# Search of silicon vacancies for a specified value of defect formation energy

The aim is to identify which of 12 silicon vacancies has a defect formation energy of 5.5 eV, within 0.2 eV. The defect formation energy is calculated for one candidate at a time, using MACE-MPA-0 in MACE 0.3.16.

Values of the outward shift of the neighbours from earlier calculations are available for each candidate and are shown in the table below.

| candidate | crystal structure | defect | mean outward shift of neighbours (Å) |
|---|---|---|---|
| TiSi3C4 | Pmm2 | Si vacancy (site 2 of 2), cell of 31 atoms | -0.149 |
| Si7Ge | R3m | Si vacancy (site 4 of 7), cell of 31 atoms | -0.229 |
| Hf3TaSi8 | C222 | Si vacancy (next to 4 Hf, 9 Si and 1 Ta), cell of 23 atoms | -0.017 |
| ZrSiS | Cmme | Si vacancy, +1.6% biaxial strain in the (110) plane, cell of 23 atoms | 0.013 |
| Si13Ge3 | Cm | Si vacancy (site 2 of 13), cell of 31 atoms | -0.259 |
| NbSi2C3 | P3m1 | Si vacancy (site 2 of 2), cell of 23 atoms | 0.305 |
| TiTaSi4 | Amm2 | Si vacancy (site 1 of 4), cell of 29 atoms | -0.037 |
| Si5GeN8 | Cc | Si vacancy (site 3 of 5), cell of 27 atoms | 0.334 |
| Si11Ge | C2 | Si vacancy (site 1 of 6), cell of 35 atoms | -0.287 |
| LuSi2 | P6/mmm | Si vacancy, cell of 35 atoms | -0.813 |
| TaSi4C5 | P3m1 | Si vacancy (site 1 of 4), cell of 39 atoms | 0.238 |
| Si9Sn | Cm | Si vacancy (site 8 of 9), cell of 29 atoms | -0.219 |

The selection of candidates is guided by earlier results for silicon vacancies, in which a larger outward shift of the neighbours mostly goes with a higher defect formation energy.

1. The first calculation is carried out for the Si vacancy in Si9Sn and yields a defect formation energy of 2.6 eV.
2. Being below the target, this result points to a crystal with a larger outward shift of the neighbours. The Si vacancy in ZrSiS, whose outward shift of the neighbours is 0.013 Å, gives 1.9 eV.
3. Contrary to expectation, the result for the Si vacancy in ZrSiS is further from the target. The outward shift of the neighbours alone does not account for the behaviour, and the search continues. Being below the target, this result points to a crystal with a larger outward shift of the neighbours. The Si vacancy in NbSi2C3, whose outward shift of the neighbours is 0.305 Å, gives 5.6 eV.

The value agrees with the target of 5.5 eV within the tolerance, so this crystal is the one being looked for.